### Searching crystals of space group Cmc2_1 that contain oxygen for a target band gap

Among 9 crystals of space group Cmc2_1 that contain oxygen, the crystal with a band gap of 5.07 eV, within 0.09 eV, was searched for by calculating candidates individually with PBE in Quantum ESPRESSO. The crystal structures used in these calculations had previously been relaxed with PBEsol. The following table gives the known mean atomic mass of each candidate.

```json
[
  {"candidate": "Ti2N2O", "mean atomic mass (u)": 28},
  {"candidate": "K2SiO3", "mean atomic mass (u)": 26},
  {"candidate": "LaTaO4", "mean atomic mass (u)": 64},
  {"candidate": "Si2N2O", "mean atomic mass (u)": 20},
  {"candidate": "Ge2N2O", "mean atomic mass (u)": 38},
  {"candidate": "ScTaO4", "mean atomic mass (u)": 48},
  {"candidate": "Li2SiO3", "mean atomic mass (u)": 15},
  {"candidate": "Y3GaO6", "mean atomic mass (u)": 43},
  {"candidate": "Na2SiO3", "mean atomic mass (u)": 20}
]
```

For crystals of space group Cmc2_1 that contain oxygen, previous calculations indicate that those with a higher mean atomic mass mostly have a smaller band gap, and the next candidate was chosen on this basis.

The search started with ScTaO4, yielding 3.51 eV. With the result below the target, the search moved to Si2N2O, whose mean atomic mass is lower at 20 u, and obtained 5.07 eV. This crystal thus satisfies the target of 5.07 eV and concludes the search.